BeO (P4_2/mnm): adjusting thickness of a film with (001) faces to reach a wanted mean nearest-neighbour distance

We want to find the thickness of a film with (001) faces at which BeO (P4_2/mnm) has a mean nearest-neighbour distance of 1.5893 Å, within 0.0020 Å. The runs are done with r2SCAN, using VASP 6.6.1. It is worth stating the constraint explicitly: the only settings available for runs are 5.4, 8.1, 10.8 and 13.4 Å.

A first run at 5.4 Å yields 1.5511 Å. The first run used a setting at one end of the available range, and its value came out too low. Only settings on one side remain, so the next run uses 8.1 Å. It gives 1.5711 Å.

Since the change went the right way but not far enough, the next run is at 10.8 Å. It gives 1.5817 Å. The step helped but fell short, so we push on to 13.4 Å, which yields 1.5886 Å. With this the target of 1.5893 Å is reached within the tolerance, and the search ends after four runs.

For reference, all of these runs are collected here in the order they were carried out.

```
thickness (Å)  mean nearest-neighbour distance (Å)
5.4                                         1.5511
8.1                                         1.5711
10.8                                        1.5817
13.4                                        1.5886
```